## Search over strain along [100] under uniaxial stress for a target mean nearest-neighbour distance of Hf6CN5 (C2/m)

This search looked for the strain along [100] under uniaxial stress that brought the mean nearest-neighbour distance of Hf6CN5 (C2/m) to 2.221 Å, within 0.001 Å, using PET-OMAD-S calculations in UPET. Only -1.6, -0.8, 0, +0.8 and +1.6 % were available as settings for the runs.

At 0 %, the first result was 2.240 Å. The last value was too high. The next setting, -0.8 %, was taken from the side indicated by the fact that stretching a crystal usually moves its atoms apart, and the run gave 2.231 Å. A straight line through the last two runs reached the target at about -1.69 %. The nearest available setting was -1.6 %, which gave 2.221 Å. This met the target within the tolerance. In all, three runs were made.